Ga4InSbP4 (R3m): volume per atom against strain along [0001] under uniaxial stress

Which strain along [0001] under uniaxial stress brings the volume per atom of Ga4InSbP4 (R3m) to 22.566 Å³? We accept results within 0.010 Å³. Each run is done with SIESTA 5.4.2 at the LDA level. Runs are only possible at -1, -0.5, 0, +0.5 and +1 %.

We start at 0 %. The result is 22.470 Å³. The search stands at a value that is too low. It is known that stretching a crystal usually gives it more volume. Following that, the next setting is +1 %. It gives 22.604 Å³. A straight line through the last two points hits the target near +0.72 %. Running at +0.5 %, the closest setting, gives 22.537 Å³. The search ends without a match. The target, 22.566 Å³, falls between the results for the neighbouring settings +0.5 % and +1 %. Both miss it by more than the tolerance. +0.5 % comes closest, at 22.537 Å³. Interpolating linearly gives about +0.72 %.

The runs above are summed up in the next table. Rows follow the order of the runs.

| strain (%) | volume per atom (Å³) |
|---|---|
| 0 | 22.470 |
| 1 | 22.604 |
| 0.5 | 22.537 |